Out of 10 crystals of space group P6/mmm that contain silver, one with a maximum zone-centre phonon frequency without LO shift of 180.15 cm⁻¹ is wanted, within 3.00 cm⁻¹. The maximum zone-centre phonon frequency without LO shift of each candidate is calculated separately, with PBEsol in VASP.

The known mean atomic mass of all candidates is listed below.

| candidate | mean atomic mass (u) |
|---|---|
| LaAl3Ag2 | 72.6 |
| SrGa2Ag3 | 91.8 |
| YAg2 | 101.5 |
| SrAg5 | 104.5 |
| InAg | 111.3 |
| In2Ni3Ag | 85.6 |
| LaAg2 | 118.2 |
| Ag | 107.9 |
| LiAg2 | 74.2 |
| SrNi2Ag3 | 88.1 |

The selection is guided by a trend seen in earlier results for crystals of space group P6/mmm that contain silver: a higher mean atomic mass mostly comes with a lower maximum zone-centre phonon frequency without LO shift.

The first candidate is LaAl3Ag2, and its maximum zone-centre phonon frequency without LO shift comes out at 382.49 cm⁻¹. The result is above the target. We therefore move to a crystal with a higher mean atomic mass, namely LaAg2 (118.2 u), which gives 153.46 cm⁻¹. A straight line through the last two results puts the target at a mean atomic mass of about 112.9 u. Of the candidates left, InAg comes nearest, at 111.3 u, and it gives 181.47 cm⁻¹. That value is close enough to 180.15 cm⁻¹, so this crystal is the one sought, found after three runs.